A survey of crystals that contain indium for a chosen band gap

Calculations with SCAN in VASP are used to identify which of 8 crystals that contain indium reaches a band gap of 0.36 eV, within 0.08 eV, by taking the candidates one at a time. It should be kept in mind that the geometries come from a prior relaxation with PBEsol.

Each candidate's mean atomic mass, known beforehand, appears in the table that follows.

```
candidate    structure  mean atomic mass (u)
Ga2In2As3P          Pm                 78.10
Ga5In2Sb5P2         Cm                 89.21
MgInAu2Sn        P-6m2                130.35
InCoAgPd3         P3m1                100.15
YScIn2N4          P2/m                 52.44
AlIn2AsP2         P3m1                 65.58
YInN2             R-3m                 57.94
AlIn2Sb3         I-4m2                103.65
```

In earlier results for crystals that contain indium, a higher mean atomic mass has mostly been accompanied by a smaller band gap. We use this trend to decide which of the candidates to examine.

The search begins with AlIn2AsP2, which yields 1.08 eV. That result is too high, so a crystal with a higher mean atomic mass comes next: Ga5In2Sb5P2, whose mean atomic mass is 89.21 u. It gives 0.00 eV. A linear estimate from the last two results places the target at a mean atomic mass of roughly 81.33 u. Among those left, Ga2In2As3P, with 78.10 u, is nearest, and its result is 0.40 eV. Because this result meets the target of 0.36 eV within the tolerance, this crystal is the one the search was after.